## Search for a target maximum zone-centre phonon frequency without LO shift among crystals of space group I4/mmm

The question is which of 13 crystals of space group I4/mmm has a maximum zone-centre phonon frequency without LO shift of 109.33 cm⁻¹, within 20.00 cm⁻¹. The maximum zone-centre phonon frequency without LO shift is calculated for one candidate at a time with PET-MAD-S 1.6 in UPET 0.3.1. For each candidate, the volume per atom has already been calculated. The values are as follows.

<table>
<tr><th>candidate</th><th>volume per atom (Å³)</th></tr>
<tr><td>MgZr3</td><td>22.8</td></tr>
<tr><td>Ba3Sn2Te7</td><td>37.7</td></tr>
<tr><td>LaNi2Si2</td><td>16.2</td></tr>
<tr><td>Y2InN3</td><td>14.1</td></tr>
<tr><td>TaAs2</td><td>16.7</td></tr>
<tr><td>Sc2AlN3</td><td>10.4</td></tr>
<tr><td>TaNb7</td><td>18.2</td></tr>
<tr><td>Li3AuBr4</td><td>22.1</td></tr>
<tr><td>Zn2SnS3</td><td>19.0</td></tr>
<tr><td>Sn5Te3S2</td><td>29.6</td></tr>
<tr><td>SnPb2TeSe2</td><td>30.6</td></tr>
<tr><td>Al3Mo2</td><td>15.4</td></tr>
<tr><td>Zr2HfTi2N5</td><td>11.1</td></tr>
</table>

The choice of the next candidate is guided by earlier results for crystals of space group I4/mmm, in which a larger volume per atom is mostly accompanied by a lower maximum zone-centre phonon frequency without LO shift.

The search starts with MgZr3, for which the calculation gives 244.65 cm⁻¹. To bring the result down, a candidate with a larger volume per atom is needed. The next calculation is for SnPb2TeSe2, with a volume per atom of 30.6 Å³, and gives 109.30 cm⁻¹. The result matches the target of 109.33 cm⁻¹ within the tolerance, so this crystal is the one sought, found after two runs.